At what biaxial strain in the (11-20) plane does the band gap of Si3N4 (P6_3/m) come to 3.98 eV, within 0.02 eV? Calculations with LDA in Quantum ESPRESSO answer this. The crystal structures were relaxed beforehand with PBEsol. Results are available solely for -0.8, 0, +0.8 and +1.6 %.

Initially, at 0 %, the value is 4.14 eV.

The result exceeds the target, and a single run fixes no direction, so a trial at +0.8 % is made, giving 3.99 eV. This is within the tolerance of the target, and the search ends.